Identifying crystals of space group P-3m1 with a target minimum direct gap

The aim is to identify, from 8 crystals of space group P-3m1, a crystal whose minimum direct gap equals 4.4 eV with a tolerance of 0.1 eV. Candidates are calculated one after another with PBE+D4 in VASP. The table below gives the volume per atom of each candidate, taken from previous calculations.

| candidate | volume per atom (Å³) |
|---|---|
| KAgCl2 | 25.50 |
| AlBN2 | 12.01 |
| Al5InN6 | 8.94 |
| GaInCu2O4 | 12.49 |
| Li2MgO2 | 8.55 |
| MgH2O2 | 8.00 |
| KAgI2 | 34.37 |
| Ag3Br2Cl | 22.67 |

Among crystals of space group P-3m1, previous calculations show that a larger volume per atom generally accompanies a smaller minimum direct gap. The selection is informed by this correlation.

Ag3Br2Cl is calculated first and gives 1.0 eV. With the value too low, a smaller volume per atom is sought, and MgH2O2 (8.00 Å³) is selected. It returns 4.4 eV. Agreement with 4.4 eV is achieved within the tolerance, identifying this crystal as the one sought.